Using the chgnet package with CHGNet 0.3.0+D3(BJ), we calculate the density of 15 crystals that contain titanium one by one until one comes to 6.642 g/cm³, within 0.100 g/cm³. We start from the mean atomic mass of each candidate, already available and shown below.

| candidate | structure | mean atomic mass (u) |
|---|---|---|
| Ca2TiSnO6 | P4/mmm | 34 |
| TiGeO4 | P-42_1m | 31 |
| TiBr2F2 | Cmmm | 49 |
| TiO2 | I4_1/amd | 27 |
| Ce2TiO6 | P-3m1 | 47 |
| Sr2TiSnO6 | P4/mmm | 44 |
| Ba2HfTiO6 | Fm-3m | 60 |
| BaSrTi2O6 | Amm2 | 42 |
| Ba2TiSnO6 | Fm-3m | 54 |
| HfTi3O8 | C2/m | 38 |
| TiS3 | P2_1/m | 36 |
| Sr2ZrTiO6 | P4/mmm | 41 |
| LuTiClO3 | C2/m | 51 |
| Zr2HfTiO8 | I-4 | 45 |
| TiO2 | P6_3/mmc | 27 |

Among crystals that contain titanium, a higher mean atomic mass has mostly gone with a higher density in earlier results, and the search uses this as a guide. The first candidate is BaSrTi2O6, and its density comes out as 5.504 g/cm³. The value is short of the target, so we pick TiBr2F2, whose mean atomic mass is higher at 49 u. The calculation gives 3.250 g/cm³. With TiBr2F2, the result moved away from the target despite its mean atomic mass. The mean atomic mass is therefore not all that counts, and we continue. To raise the value, the next candidate has a higher mean atomic mass. This is Ba2HfTiO6 at 60 u, giving 7.227 g/cm³. Since the value is above the target, we turn to Ba2TiSnO6, with a lower mean atomic mass of 54 u. It returns 6.547 g/cm³. The result is close enough to 6.642 g/cm³, and this crystal completes the search.